## Band gap of crystals that contain silicon: search for a target value

Among 10 crystals that contain silicon, one with a band gap of 2.913 eV (tolerance 0.070 eV) is sought. Each candidate is calculated in turn at the PBEsol+D3(BJ) level in SIESTA 5.4.2. The input structures were relaxed with HSE06 prior to this work.

For all candidates the mean atomic mass is available in advance:

| candidate | mean atomic mass (u) |
|---|---|
| MgSiO3 (Cmcm) | 20.08 |
| CdCu2SiTe4 (Ama2) | 97.25 |
| GeSiC2 (P3m1) | 31.18 |
| Li2HgSiSe4 (Aem2) | 69.80 |
| ZnSiAs2 (I-42d) | 60.83 |
| Li2HgSiSe4 (Ama2) | 69.80 |
| SnSiO4 (P4_122) | 35.13 |
| Li2HgSiSe4 (I-42m) | 69.80 |
| SnSiO4 (F-43m) | 35.13 |
| SiC (P3m1) | 20.05 |

For crystals that contain silicon, earlier results indicate that a higher mean atomic mass mostly goes with a smaller band gap. The next candidate is chosen on this basis.

1. First run: CdCu2SiTe4, with a band gap of 0.361 eV.
2. Below target. Next is SnSiO4 (F-43m), with a lower mean atomic mass (35.13 u). Result: 2.949 eV.

This meets the target of 2.913 eV, so the search ends with this crystal after two runs.